The shear modulus of 12 crystals that contain scandium is to be calculated with PET-MAD-S 1.6 in UPET 0.3.1, one candidate at a time, until one meets 20 GPa within 4 GPa. Values of the volume per atom from earlier calculations are available for all candidates and appear in the table that follows.

| candidate | volume per atom (Å³) |
|---|---|
| Sc4AlGa3N8 (P-4) | 12.72 |
| ScAl3C3 (P6_3/mmc) | 11.62 |
| Sc2Zr2Al3 (P6/mmm) | 20.10 |
| ScAl2Ru3 (P-3m1) | 14.34 |
| Na2LiSc3S6 (P2/m) | 18.43 |
| ScCd (CsCl type) | 22.04 |
| Sc2GeTe (R-3m) | 23.33 |
| Y2Sc5GaN8 (P4/mmm) | 12.04 |
| Sc2PCl3 (P4/mmm) | 22.87 |
| CsScBrCl2 (P4/mmm) | 28.70 |
| ScV2N2Cl (P-6m2) | 12.23 |
| ScBSe3 (R-3c) | 22.49 |

The choice of candidates was guided by earlier results for crystals that contain scandium, in which a larger volume per atom mostly came with a lower shear modulus.

1. The search starts with ScCd, for which the shear modulus is 35 GPa.
2. Since the result lies above the target, we turn to a crystal with a larger volume per atom, namely Sc2GeTe (23.33 Å³), which yields 48 GPa.
3. The result for Sc2GeTe runs against the rule of thumb and away from the target, indicating that the volume per atom does not fully determine it. The search proceeds. With the result too high, the search moves to CsScBrCl2, whose volume per atom of 28.70 Å³ is larger, and obtains 20 GPa.

This crystal therefore meets the target of 20 GPa, which completes the search after three runs.